The task is to find, among 12 crystals of three elements, one with a minimum direct gap of 3.912 eV within 0.100 eV. The minimum direct gap is calculated with PBE in GPAW, candidate by candidate. The structures used here had been relaxed with PBE+D3(BJ). The candidates and their known mean atomic masses are listed below.

```
candidate	structure	mean atomic mass (u)
PtSnS4	P3m1	73.67
ZnSnO2	P4mm	54.02
W4Se7S	Pm	110.02
ZrHfS4	C2/m	66.33
CdSnO2	P2_1/m	65.78
W2SeS3	Cm	90.47
In4Se3S	P3m1	91.03
WMoO4	Cm	57.30
CaHBr	P4/nmm	40.33
MgIBr	P3m1	77.04
ScBiO3	Pmm2	60.39
ZrHf3Se8	C2/m	104.87
```

The choice is guided by earlier results for crystals of three elements: there, a higher mean atomic mass mostly means a smaller minimum direct gap.

PtSnS4 comes first and gives 1.439 eV.

Below target. The next candidate, CaHBr, has a lower mean atomic mass of 40.33 u and gives 3.899 eV.

With the target, 3.912 eV, met, this is the crystal sought. The search ends after two runs.